For HfTaSn2S8 (single layer), the aim is to find the biaxial strain in its plane at which the mean nearest-neighbour distance comes to 2.538 Å within 0.001 Å. Calculations with PET-OMat-S, carried out in UPET, settle the matter. Only the settings -1.5, -0.75, 0, +0.75 and +1.5 % are open to calculation, which means that the value in question has to be located within this fixed set.

The search opens with a run at -1.5 %, which gives 2.519 Å. It is known that stretching a crystal usually moves its atoms apart. With the current value too low, this fixes the side on which the search must continue, and the run with 0 % returned 2.528 Å. Drawing a straight line through the last two points, one expects the target near +1.67 %. The run at +1.5 %, the nearest setting to this, yields 2.538 Å. This lies within the tolerance, and the search ends here.